We want the volume per atom of Ni6Pt2Si7Ge (Pm) to be 12.0 Å³, within 0.1 Å³. The question is which pressure gives this. Calculations with r2SCAN in the unnamed plane-wave code answer it. The runs can be done at 0, 5, 10 and 15 GPa. No other settings are possible.

We start at 0 GPa. The result is 12.9 Å³. We have a value that is too high. It is known that pressure lowers the volume per atom. This points to 10 GPa as the next setting. That run gives 12.3 Å³. Fit a straight line to the last two points. The target falls at about 15.0 GPa. So the next run is at 15 GPa. It gives 12.0 Å³. This value is close enough to the target of 12.0 Å³. The search stops here.

The table below lists all runs described above, in the order in which they were made.

```
pressure (GPa),volume per atom (Å³)
0,12.9
10,12.3
15,12.0
```